We want the share of In replaced by Al at which SrInSn (P6_3/mmc) has a density of 5.1 g/cm³, to within 0.1 g/cm³. The runs use r2SCAN in VASP. The available settings are 0, 25, 50, 75 and 100 %. There are no runs at any other setting.

Starting point: 25 %, which gives 5.4 g/cm³. 75 % next, since the result is too high and a single run shows no direction. It gives 4.8 g/cm³.

A linear estimate from the last two runs gives about 50 %. The closest available setting is 50 %, and it gives 5.1 g/cm³. That is within the tolerance, so the search stops here.